**Search over share of Ag replaced by Sb for a target density of states near the Fermi level in Ag (fcc)**

Goal: a density of states near the Fermi level of 0.690 states/eV per atom (within 0.020 states/eV per atom) for Ag (fcc), reached by changing the share of Ag replaced by Sb. Calculations were done with PBE in SIESTA 5.4.2. Runs were only possible at 0, 25, 50, 75 and 100 %.

Starting at 0 %, we obtained 0.284 states/eV per atom. After the first run at the end of the range gave too low a value, the only settings left were on one side of it. We ran 50 % next. The result was 0.400 states/eV per atom.

The step had been in the right direction but too small. A run further on, at 100 %, gave 0.737 states/eV per atom. Since the target fell between the values at 50 % and 100 %, we tried 75 %, which lies between them, and got 0.622 states/eV per atom. Neither 75 % nor 100 % gave a result within the tolerance, although 0.690 states/eV per atom lay between their results and no setting exists between them. The nearer one was 100 %, at 0.737 states/eV per atom. Interpolating linearly gave roughly 90 % for the target.